We look for the pressure that brings the minimum direct gap of SnO (Pmn2_1) to 2.63 eV within 0.02 eV, calculating with HSE06 in VASP. All calculations start from structures that were relaxed earlier with rVV10. Within this protocol, a run can be made at each of 0, 1, 2 and 3 GPa, and at no setting outside this list.

Starting at 0 GPa, the result is 2.83 eV. The value obtained at the extreme setting used first is too high. This leaves only the settings on one side to be examined, beginning with 1 GPa, for which the calculation gives 2.67 eV.

The direction was right and the step too short, so 2 GPa is tried next and yields 2.56 eV. Settings 1 GPa and 2 GPa are adjacent, and their results enclose the target of 2.63 eV. Both miss it by more than the tolerance. The best available choice is 1 GPa, which gives 2.67 eV. A straight line between the two points crosses the target near 1.4 GPa.